**Dependence of the density of Zn2CdHgS4 (Cm) on biaxial strain in the (010) plane**

For Zn2CdHgS4 (Cm), we seek the biaxial strain in the (010) plane at which the density comes to 5.29 g/cm³ within 0.01 g/cm³, using PBE calculations in VASP 6.6.1. Calculations are available only at -3.6, -2.4, -1.2 and 0 %, so the answer must be chosen from these settings.

A first calculation at 0 % yields 5.11 g/cm³. It is known that stretching a crystal usually lowers its density. The present value is too low, so the search moves to −1.2 % and obtains 5.17 g/cm³.

A linear estimate from the last two results puts the target at about −3.6 %, so the run is made at −3.6 %, the closest setting available, and gives 5.29 g/cm³. With this result inside the tolerance, the search stops.

The table below lists all runs described above, in the order in which they were performed.

```
strain (%),density (g/cm³)
0,5.11
-1.2,5.17
-3.6,5.29
```